Question: what biaxial strain in the (10-10) plane gives CoNiCu (P3m1) a mean nearest-neighbour distance of 2.415 Å, within 0.002 Å? The runs below use LDA as implemented in VASP. The settings I can compute are limited to -1.5, -0.75, 0, +0.75 and +1.5 %.

I start at -1.5 % and obtain 2.379 Å. My current result is too low, and stretching a crystal usually moves its atoms apart. I therefore chose 0 % and obtained 2.407 Å. From a straight line through the last two points, the target lies at roughly +0.43 %. I use +0.75 % and get 2.411 Å. A linear estimate from the two latest runs gives about +1.50 %. The closest setting I can use is +1.5 %. It gives 2.415 Å. It matches the target of 2.415 Å within the tolerance. Search complete.